Search of films with (11-20) faces for a crystal of given ionisation energy

Which of 12 films with (11-20) faces has an ionisation energy of 5.258 eV, within 0.060 eV? I calculate the ionisation energy one candidate at a time with LDA in CP2K. The geometries come from an earlier relaxation with PBE.

The table below lists the band gap of every candidate, taken from earlier calculations.

```
candidate          crystal structure              film  band gap (eV)
AlGaPN(11-20)                   P3m1             7.0 Å          1.396
ZnS(11-20)                       R3m             7.7 Å          2.405
Al5SbAs3P(11-20)                 R3m             4.1 Å          1.893
In3AsP2(11-20)                  P3m1             8.5 Å          0.969
Ga5As4P(11-20)                   R3m             8.1 Å          1.048
Ge(11-20)                        R-3  12.5 Å, H-capped          0.245
ScGaN2(11-20)                   P3m1            10.2 Å          1.823
Cd3SeS2(11-20)                  P3m1             4.3 Å          1.994
ZnCdSe2(11-20)                   R3m            12.6 Å          1.161
CaAl2Si2(11-20)                P-3m1             4.2 Å          0.717
Al2Ga2AsP3(11-20)                R3m             5.9 Å          0.439
Al5AsP4(11-20)                   R3m             7.8 Å          1.288
```

Earlier results for films with (11-20) faces show that those with a larger band gap mostly have a higher ionisation energy. I use this to guide the choice. Starting with Ge(11-20), I obtain 4.036 eV. The result is below the target. Next is AlGaPN(11-20), whose band gap is larger at 1.396 eV. It gives 5.417 eV. From a straight line through the two latest results, the target lies near a band gap of 1.263 eV. Al5AsP4(11-20), with 1.288 eV, is closest and gives 5.773 eV. For Al5AsP4(11-20), the value went the wrong way, which shows that the band gap is only part of the picture. With the result too high, In3AsP2(11-20) is selected for its smaller band gap (0.969 eV). Its calculated value is 5.258 eV. It matches the target of 5.258 eV, and I stop after four runs.